Adjusting the biaxial strain in the (10-10) plane to reach a target mean nearest-neighbour distance in AlGaInP3 (P3m1)

Using PET-OMat-S in UPET 0.3.1, I searched for the biaxial strain in the (10-10) plane at which the mean nearest-neighbour distance of AlGaInP3 (P3m1) equals 2.4247 Å, within a tolerance of 0.0030 Å. As it stands, we can compute results at -1, 0, +1 and +2 % and at no other settings.

The calculation at 0 %, the first of the series, gave 2.4066 Å. It is known that stretching a crystal usually moves its atoms apart. As the value was too low, the next run used +2 %, and the result was 2.4319 Å. A linear estimate based on the last two runs gives about +1.4 %, so I took the nearest available setting, +1 %. It gave 2.4190 Å. Neither +1 % nor +2 % gives a result within the tolerance, although these two settings are neighbours and their results lie on either side of 2.4247 Å. Of the two, +1 % comes closest with 2.4190 Å. Interpolating linearly between them would put 2.4247 Å at about +1.4 %.